### Locating the strain along [001] under uniaxial stress at which NaBiO2 (C2/c) reaches a set minimum direct gap

We search for the strain along [001] under uniaxial stress that brings the minimum direct gap of NaBiO2 (C2/c) to 1.183 eV, allowing 0.005 eV, using PBE in Quantum ESPRESSO. The setting can take the values -1.5, -0.75, 0, +0.75 and +1.5 %, and runs at intermediate settings are not possible.

At 0 %, the first result is 1.194 eV. Too high, but a single run does not tell us the direction. At +1.5 % the result is 1.140 eV. The results at 0 % and +1.5 % bracket the target. A run at +0.75 %, between the two, yields 1.168 eV. Between the neighbouring settings 0 % and +0.75 %, the result passes 1.183 eV, but neither setting lands within the tolerance. The best available is 0 %, which gives 1.194 eV. Interpolating linearly between the two results gives an estimate of about +0.32 %.